**Finding the pressure at which Si2GeO6 (C222) reaches a target lattice parameter a**

To find the pressure that brings the lattice parameter a of Si2GeO6 (C222) to 5.130 Å (tolerance 0.006 Å), we ran a series of PET-OMat-S+D3(BJ) calculations in UPET 0.3.1. Only the settings 0, 2, 4, 6 and 8 GPa are accessible in the present set of runs.

The first run, at 0 GPa, gives 5.146 Å.

At this stage the result was too high. It is known that pressure usually shortens the lattice parameters, so 4 GPa was chosen next, giving 5.096 Å.

At 2 GPa, the setting closest to the linear estimate of 1.3 GPa, the result is 5.118 Å.

No setting reached the target of 5.130 Å. The neighbouring settings 0 GPa and 2 GPa bracket it, but neither result lies within the tolerance. The closest is 2 GPa, with 5.118 Å, and linear interpolation between the two results places the target at about 1.1 GPa.